## Screening crystals that contain oxygen for a wanted value of the maximum atomic spin moment

This experiment searches 11 crystals that contain oxygen for a maximum atomic spin moment of 0.64 μB, allowing 0.10 μB either way. Each candidate is calculated separately with AM05, using Quantum ESPRESSO. Before these calculations, the crystal structures had been relaxed with PBEsol.

For each candidate, the table lists the density of states near the Fermi level obtained in earlier calculations.

```
candidate             structure  DOS within 0.2 eV of the Fermi level (states/eV per atom)
FeSbO3                      R3c                                                      0.409
Ba2SrIrO6                 Fm-3m                                                      0.315
TaCrO4                     Cmmm                                                      0.141
Ba2CoCu2Se2O2            I4/mmm                                                      0.421
VO2                      rutile                                                      0.538
FeRuBi2O6                    R3                                                      0.579
SrRuO3         cubic perovskite                                                      0.690
VO2                    P4_2/mnm                                                      0.509
SrCaRu2O6                  Imm2                                                      0.742
CaIr2O6                   P-31m                                                      0.769
CaCo2O6                   P-31m                                                      0.560
```

Among crystals that contain oxygen, a higher density of states near the Fermi level has mostly gone together with a smaller maximum atomic spin moment in earlier results. The search uses this as a guide. Starting with CaIr2O6, the calculated maximum atomic spin moment is 0.38 μB. The value is too low, so the search turns to a lower density of states near the Fermi level: SrCaRu2O6, at 0.742 states/eV per atom, gives 0.65 μB. With this the search is complete. This crystal meets the target of 0.64 μB within the tolerance.